Task: find which of 10 crystals that contain molybdenum has a formation energy of -0.6859 eV/atom, within 0.0500 eV/atom. Formation energy is calculated one candidate at a time with PBE in the unnamed plane-wave code. Earlier calculations give the mean nearest-neighbour distance for each candidate:

```
candidate	structure	mean nearest-neighbour distance (Å)
Ta2GaMo	Heusler	2.79
Ti2Co2MoSi3	Cmcm	2.35
NiMoP2	P6_3/mmc	2.35
TiNbMo2	Imm2	2.72
Hf2MoN3	Immm	2.22
TaNbMoSi6	P2	2.56
Fe2Ni2Mo	C2/m	2.44
Nb3Co8Mo	P-4m2	2.49
Ga2MoO6	P4_2/mnm	1.94
NbWMo2	Heusler	2.77
```

Among crystals that contain molybdenum, a larger mean nearest-neighbour distance has mostly gone with a higher formation energy in earlier results. The search uses this to choose candidates.

Nb3Co8Mo is calculated first and gives -0.1129 eV/atom. To bring the value down, Hf2MoN3 (mean nearest-neighbour distance 2.22 Å, so smaller) is tried: -1.1782 eV/atom. The value is too low. Fe2Ni2Mo, whose mean nearest-neighbour distance is larger at 2.44 Å, gives 0.0588 eV/atom. The result is above target. Next is Ti2Co2MoSi3, with a smaller mean nearest-neighbour distance of 2.35 Å, giving -0.6982 eV/atom. That meets the target within the tolerance. This crystal is the one sought, and the search ends here.